Among 11 crystals that contain oxygen, we are looking for a Young's modulus of 194 GPa, within 10 GPa, calculating one candidate after another with MACE-MPA-0 in MACE.

Here is the formation energy of every candidate, as found in earlier calculations.

```
candidate     structure  formation energy (eV/atom)
TiSiSn2O8           P-1                       −2.34
MgSc2In2CdO8         Pm                       −2.39
RbYTeO             Pmm2                       −1.85
Cs2K3AgTeO2       P-4m2                       −1.03
ScAlCu2O4         P-3m1                       −2.29
YNbO4            P2_1/c                       −3.17
Na2NbBiO6            R3                       −1.93
MgP2O6         P4_2/mnm                       −2.07
BaSrCuTeO2         P4mm                       −1.80
AlInO3             R-3c                       −2.35
Na4RuO4            I4/m                       −1.39
```

Earlier results for crystals that contain oxygen show that those with a higher formation energy mostly have a lower Young's modulus. We use this to guide the choice.

The first candidate is Na2NbBiO6, and it gives 82 GPa. The result is below the target, so the next pick has a lower formation energy. That is MgSc2In2CdO8, with −2.39 eV/atom, and it gives 106 GPa. The value is too low, so we went for YNbO4, which has a lower formation energy of −3.17 eV/atom. It gives 201 GPa. This is the one we were looking for, found after three runs.